Here we're looking for the strain along [100] under uniaxial stress that gives Mg3Te2Se (Imm2) a minimum direct gap of 2.028 eV, within 0.004 eV. The calculations are done with LDA in CP2K. The runs are limited to -1.5, 0, +1.5 and +3 %, with nothing in between.

Our first run is at -1.5 %, and it comes out at 1.903 eV. Here the first run already used the outermost setting and landed too low. With only one side left to try, we take 0 %, and the result is 1.960 eV. A linear estimate based on the last two runs says about +1.8 %. The nearest setting we have is +1.5 %, giving 2.018 eV. The last step went the right way but not far enough, so we go further, to +3 %. That gives 2.029 eV. That lands inside the tolerance around the target of 2.028 eV, so we stop.